Which of 16 crystals of space group F-43m has a formation energy of -2.838 eV/atom, within 0.100 eV/atom? The formation energy is calculated with SevenNet-l3i5 in SevenNet 0.13.0, one candidate at a time.

Earlier calculations give the mean nearest-neighbour distance for every candidate. The values are as follows.

```
candidate   mean nearest-neighbour distance (Å)
MgZnAgGe                                 2.8786
Sc4ZnCdO8                                2.1014
BaSrTiSnO6                               2.1742
BaSrHfNbO6                               2.2373
CuAgPtSn                                 2.7917
MgZnGa4O8                                2.0046
MgZnAgSi                                 2.8005
NbMnGaCo                                 2.5943
MgZnAgSn                                 2.9771
LiAlNi4Se8                               2.4305
CsKSiF6                                  2.0345
MgSc4ZnO8                                2.0678
KLaHfTiO6                                2.1535
Na2InSn                                  3.2839
BaCaRuBO6                                1.9830
TiCu2Au                                  2.6713
```

Among crystals of space group F-43m, a larger mean nearest-neighbour distance has mostly gone with a higher formation energy in earlier results. The choice of candidates follows this.

BaSrTiSnO6 is calculated first and gives a formation energy of -2.651 eV/atom. A value above the target calls for a smaller mean nearest-neighbour distance. The choice is Sc4ZnCdO8, whose mean nearest-neighbour distance is 2.1014 Å, and its result is -2.865 eV/atom. This crystal fulfils the condition. The search ends after two runs.